### Target band gap within a set of crystals of three elements

Which of 16 crystals of three elements has a band gap of 2.3 eV, within 0.2 eV? We calculate the band gap for one candidate at a time, with mBJ in VASP 6.6.1. The structures used here had been relaxed with PBE. For guidance, the table gives the mean atomic mass of every candidate, already known.

\begin{tabular}{lrr}
\hline
candidate & structure & mean atomic mass (u) \\
\hline
YGaO3 & C2/m & 41 \\
Pb4SeS3 & Cmmm & 125 \\
Al3BN4 & Pm & 18 \\
AlP3O9 & Cc & 20 \\
CdSnO3 & Cm & 56 \\
Al3In5O12 & P1 & 42 \\
ZrGe2N4 & R3m & 42 \\
Al2BiAs & R3m & 84 \\
GaAlN2 & Pmc2\_1 & 31 \\
ZrHf3O8 & P-4m2 & 63 \\
Li2CO3 & C2/m & 12 \\
Al2GaSb3 & Cm & 81 \\
Ag3SI & Pm-3m & 97 \\
Ga2InN3 & R3 & 49 \\
AgGaS2 & R3m & 60 \\
Al4AsP3 & P-4m2 & 34 \\
\hline
\end{tabular}

The choice is guided by earlier results for crystals of three elements: there, a higher mean atomic mass mostly means a smaller band gap.

The first candidate is Al3BN4, with a band gap of 5.3 eV.

Since the value is too high, we pick AgGaS2, whose mean atomic mass is higher at 60 u. The result is 1.9 eV.

A straight line through the last two results meets the target at a mean atomic mass of about 55 u, so we calculate CdSnO3, the nearest remaining at 56 u, and get 2.1 eV.

This crystal fits the target within tolerance, so the search stops here.